## On the work function of films with (100) faces that contain tin and the choice of a crystal with a set value

To find which of 10 films with (100) faces that contain tin reaches a work function of 4.534 eV to within 0.020 eV, candidates were calculated in turn using PBEsol as implemented in GPAW.

For each candidate, the mean nearest-neighbour distance had already been calculated. These values are as follows.

```
candidate	crystal structure	film	mean nearest-neighbour distance (Å)
Tl2NiSnTe4(100)	I-42m	8.4 Å	2.735
Ni2CuSn(100)	Ama2	6.4 Å	2.538
SnP(100)	–	12 Å, Sn at the surface	2.592
Tl2SnPbTe4(100)	C2/m	14.8 Å	3.025
Sn(100)	I4_1/amd	14.6 Å	3.014
Al3Sn(100)	I4/mmm	4.3 Å	2.877
Cu2AgSn(100)	Pmn2_1	4.4 Å	2.625
Si2Sn(100)	I4/mmm	6.7 Å	2.603
Cu3Sn(100)	Pmmn	4.3 Å	2.593
CuAgPdSn(100)	Pmn2_1	4.5 Å	2.657
```

For films with (100) faces that contain tin, earlier calculations indicate that the work function is mostly smaller where the mean nearest-neighbour distance is larger. The search made use of this.

For SnP(100), the first crystal calculated, the work function is 4.735 eV. This is too high, so a crystal with a larger mean nearest-neighbour distance is taken next: Tl2NiSnTe4(100), with a mean nearest-neighbour distance of 2.735 Å. It gives 4.733 eV. The value being too high, the search turns to Al3Sn(100), which has a larger mean nearest-neighbour distance (2.877 Å). Its calculated value is 4.483 eV. The search ended without a match. Taken together, the results and the rule that guided the search place the sought crystal at a mean nearest-neighbour distance between 2.735 Å and 2.877 Å, yet none of the remaining candidates falls within that interval. The closest value obtained was that of Al3Sn(100), at 4.483 eV.